Which of the crystals of four elements reaches the wanted minimum optical phonon frequency

Which of 11 crystals of four elements has a minimum optical phonon frequency of 116 cm⁻¹, within 3 cm⁻¹? The minimum optical phonon frequency is calculated with SevenNet-l3i5 in SevenNet, one candidate at a time.

For each candidate, the bulk modulus is already known from previous calculations. The table lists these values.

```
candidate,structure,bulk modulus (GPa)
MgSnPb4S6,P2/m,55
MgZnAl4O8,Cm,185
GaInFeO4,R3m,133
CaLaAlO4,I4mm,154
HfTiSi2Ge2,C2,109
Zn2GaAgS4,Pmn2_1,64
CsSrFe4As4,C2/m,64
CuPtIrRu,P4mm,190
Zr3Al3PdIr2,P-62m,154
Zr3Co3SiGe2,P-6,160
Ti2TaNbAl12,Pmmm,124
```

Earlier results for crystals of four elements show that those with a higher bulk modulus mostly have a higher minimum optical phonon frequency. This guides the choice of the next candidate. The first candidate is Zn2GaAgS4. Its minimum optical phonon frequency comes out as 44 cm⁻¹. Too low. The search moves to a higher bulk modulus and takes MgZnAl4O8 (185 GPa). Its result is 116 cm⁻¹. This crystal is the one that was looked for, and the search ends after two runs.